At which pressure does the density of PbO2 (rutile) reach 9.63 g/cm³, within 0.02 g/cm³? We answered this with calculations using r2SCAN in GPAW. Calculations are available only at 0, 1.5, 3 and 6 GPa, so the answer is limited to these settings.

Starting at 0 GPa, we obtain 9.45 g/cm³. It is known that pressure raises the density. As the value so far is too low, the search turned to 1.5 GPa, where the result was 9.55 g/cm³. The last two runs, joined by a straight line, suggest roughly 2.7 GPa, and the nearest setting we could use, 3 GPa, yields 9.64 g/cm³. With this the target of 9.63 g/cm³ is met within the tolerance, and the search is complete.